### A search over crystals that contain carbon for a chosen transverse speed of sound

The task is to find, among 11 crystals that contain carbon, a crystal whose transverse speed of sound is 3.97 km/s to within 0.10 km/s. Each candidate is calculated in turn with PBEsol, using VASP. The following table shows the volume per atom for each candidate, as obtained in earlier calculations.

\begin{tabular}{lrr}
\hline
candidate & structure & volume per atom (Å³) \\
\hline
Zn3SiGe2C3S3 & P31m & 14.57 \\
Zr3C2N & P-3m1 & 12.46 \\
TiSiCN & P4/mmm & 9.21 \\
NbVCO & P3m1 & 9.87 \\
BaZnC2O6 & R-3m & 12.12 \\
Nb2WCN2 & Amm2 & 10.56 \\
HgCN2 & R-3m & 13.93 \\
ZrNbCN & P4/mmm & 11.43 \\
HfV2CN2 & I4/mmm & 9.78 \\
NbC & zinc blende & 13.81 \\
Hf4CN & Cmmm & 15.47 \\
\hline
\end{tabular}

For crystals that contain carbon, earlier results suggest that a larger volume per atom mostly goes with a lower transverse speed of sound. This trend helps us decide which candidate to try next.

We start with Nb2WCN2, whose transverse speed of sound comes out as 4.76 km/s. Because the value is above the target, we look for a larger volume per atom and take ZrNbCN (11.43 Å³). Its result is 4.99 km/s. The rule of thumb fails for ZrNbCN, whose result lies further from the target than before. The volume per atom alone does not settle the matter, and we carry on. Since we are above the target, the next candidate should have a larger volume per atom. We choose Zr3C2N, whose volume per atom is 12.46 Å³, and get 5.14 km/s. The result for Zr3C2N moved away from the target, against the rule of thumb, so the volume per atom is not all that counts. We continue the search. Because the value is above the target, we look for a larger volume per atom and take Zn3SiGe2C3S3 (14.57 Å³). Its result is 4.04 km/s. With this result the search is over, because this crystal is the one being sought.